# A search for a given electron affinity among films with (110) faces

The goal is an electron affinity of 3.38 eV, within 0.10 eV. There are 14 films with (110) faces to choose from, and each is calculated with HSE06@PBE in GPAW only when needed. The crystal structures were relaxed beforehand with PBEsol, a different method from the one used for these values.

Earlier calculations give the band gap of each candidate, listed in the table below.

```
candidate         crystal structure                     film  band gap (eV)
Mg5Zn2O7(110)                     –  10 Å, Zn at the surface            2.9
CsCl(110)                 CsCl type                   17.3 Å            5.7
Na3Li3I2Cl4(110)               P2/m                    3.5 Å            4.6
Cs2SiF6(110)                  Fm-3m                   12.5 Å            8.6
GeSe2(110)                    I-42d                   14.3 Å            2.3
Ga2AsP(110)                   I-42d                    9.8 Å            1.4
Si(110)                     diamond         15.4 Å, H-capped            1.5
Ga2SbAs(110)                      –   8 Å, Sb at the surface            1.1
Li4PC2N3(110)                  Amm2                    4.0 Å            4.1
BeTe(110)               zinc blende                   13.9 Å            2.2
Rb2Tl3I5(110)                     –  15 Å, Rb at the surface            2.4
SrF2(110)                  fluorite                   10.2 Å            7.5
Cs2RbI3(110)                 I4/mmm                    3.8 Å            4.7
ZrO2(110)                  I4_1/amd                    7.1 Å            5.2
```

To pick the next candidate, we use a trend seen in earlier results for films with (110) faces: a larger band gap mostly comes with a smaller electron affinity.

1. First, Ga2SbAs(110) is calculated, giving 3.64 eV.
2. Too high. A larger band gap is needed, so Si(110) (1.5 eV) is next, giving 3.51 eV.
3. With the value above the target, BeTe(110) is chosen for its larger band gap of 2.2 eV. It yields 3.40 eV.

Here the search ends, since this is the crystal we wanted.